Which of the 12 crystals that contain yttrium reaches an elastic constant C13 of 41.9 GPa, within 2.0 GPa? The candidates are calculated in turn with PET-OMat-S, using UPET. For each candidate, the volume per atom has already been calculated. These values are collected in the following table.

\begin{tabular}{lr}
\hline
candidate & volume per atom (Å³) \\
\hline
YMgBiSb (P4/nmm) & 27.07 \\
Y3TiO6 (P-62m) & 17.26 \\
YTaP2Cl2 (R-3m) & 21.95 \\
Y2AgGe2 (P4/mbm) & 21.91 \\
CsYSn2O6 (P4/mmm) & 14.05 \\
Y2Sc2InN5 (R3m) & 13.08 \\
YAl3NiPd (P6\_3/mmc) & 16.87 \\
Y2ZnSnS6 (P-6m2) & 24.35 \\
Y2MgSiS6 (P-6m2) & 23.05 \\
Y6AlGaC2 (P4/mmm) & 23.10 \\
YSc3GaN5 (R3m) & 11.80 \\
YScMn2O6 (P-3m1) & 12.22 \\
\hline
\end{tabular}

Since earlier results for crystals that contain yttrium show that a larger volume per atom mostly comes with a lower elastic constant C13, the candidates are chosen with this in mind.

Starting with Y2AgGe2, the elastic constant C13 is found to be 57.7 GPa.

Too high. We move to a larger volume per atom and take Y6AlGaC2, whose volume per atom is 23.10 Å³. The result is 28.6 GPa.

A straight line through the last two results puts the target at a volume per atom of about 22.56 Å³. Of the remaining candidates, Y2MgSiS6 comes nearest (23.05 Å³), and it gives 41.6 GPa.

This crystal is therefore the one that was sought, and the search ends here.